### Search over thickness of a film with (0001) faces for a given electron affinity of LiNbO3 (R-3)

For LiNbO3 (R-3), the electron affinity depends on the thickness of a film with (0001) faces. Runs with PBEsol in VASP find the thickness of a film with (0001) faces that gives 2.733 eV, within 0.010 eV. Runs are possible only at 4.7, 9.4, 14.2 and 18.9 Å.

Start at 4.7 Å. The run gives 2.558 eV.

The first run used a setting at one end of the range. Its value was too low. Only settings on one side remain. The next run uses 14.2 Å. It gives 2.756 eV.

The target falls between the runs at 4.7 Å and 14.2 Å. The run at 9.4 Å lies between them. It gives 2.730 eV.

This is close enough. The search stops.